Which of 12 films with (010) faces has an electron affinity of 4.37 eV, within 0.10 eV? We calculate the electron affinity for one candidate at a time, with PBE in SIESTA 5.4.2. We take the structures as relaxed with PBEsol. The table below shows the band gap for each candidate, taken from earlier calculations.

| candidate | crystal structure | film | band gap (eV) |
|---|---|---|---|
| Na2PbO2(010) | P2_12_12_1 | 13.5 Å | 2.2 |
| BaSrZn2S2O2(010) | Amm2 | 9.6 Å | 2.3 |
| LaTaO4(010) | Cmc2_1 | 14.7 Å | 3.2 |
| PtI2(010) | P2_1/c | 8.5 Å | 0.6 |
| Sc2InN3(010) | Immm | 6.8 Å | 1.2 |
| GaAlAs2(010) | Pmc2_1 | 20.8 Å | 1.3 |
| LiAsSe2(010) | Cc | 13.5 Å | 0.7 |
| AlGaAsP(010) | Pmc2_1 | 6.8 Å | 1.2 |
| Cd5Te4Se(010) | R3m | 9.1 Å | 1.6 |
| Ba2Bi2Se3O2(010) | C2/m | 8.3 Å | 1.5 |
| Al2SiGeO7(010) | Cm | 3.9 Å | 1.1 |
| Ga2Se3(010) | Cc | 11.7 Å | 1.4 |

For films with (010) faces, earlier results link the two properties: when the band gap is larger, the electron affinity is mostly smaller. We choose candidates with this in mind. The first candidate is GaAlAs2(010). Its electron affinity comes out as 3.70 eV. Too low. LiAsSe2(010) has a smaller band gap, 0.7 eV. Its result is 4.43 eV. That matches the target of 4.37 eV, and we stop here after two runs.